To find the biaxial strain in its plane at which MgSnSeS (single layer) has an effective hole mass of 1.230 mₑ (within 0.010 mₑ), I ran a series of WC calculations with FLEUR MaX-R8.1. These calculations start from structures that had already been relaxed with PBEsol. Only 0, +0.75, +1.5 and +2.25 % are available as settings for the runs.

Starting at 0 %, the calculation yields 1.508 mₑ. The first run used the setting at the very end of the range, and its result was too high, so the search continued with the settings on the only side left, beginning with +0.75 %. It gave 1.404 mₑ. Drawing a straight line through the two most recent points puts the target near +2.00 %, so the next run is at +2.25 %, the closest setting available, and it yields 1.233 mₑ. That meets the target within the tolerance, so we can stop here.